# Crystals of space group Cm screened for a given maximum zone-centre phonon frequency without LO shift

This page records a search among 11 crystals of space group Cm for a maximum zone-centre phonon frequency without LO shift of 498.7 cm⁻¹, within 10.0 cm⁻¹. Each candidate is calculated in turn with MACE-MPA-0 in MACE.

Values of bulk modulus, known for each candidate from previous calculations, are summarised in the following table.

| candidate | bulk modulus (GPa) |
|---|---|
| TaW2N3 | 404.7 |
| CuAgGeSe3 | 48.7 |
| GeSn3Pb4 | 30.4 |
| Co5Ru3Si8 | 180.6 |
| Zn2InAgSe4 | 47.6 |
| AlGa3InAs4N | 68.8 |
| Ga5InP6 | 78.0 |
| Sc2HfGeO7 | 126.4 |
| AlIn2TlSbAs3 | 47.9 |
| W5Si6Ge4 | 248.8 |
| MnHg5Te4Se2 | 36.8 |

The candidates were chosen with the help of a trend seen in earlier results for crystals of space group Cm: where the bulk modulus is higher, the maximum zone-centre phonon frequency without LO shift is mostly higher as well.

The search is started with W5Si6Ge4. Its maximum zone-centre phonon frequency without LO shift is found to be 371.1 cm⁻¹. The result is below the target. TaW2N3, whose bulk modulus is higher (404.7 GPa), is calculated next, and 502.4 cm⁻¹ is obtained. Since the result lies within the tolerance of the target, the search among the crystals is ended here, after two runs.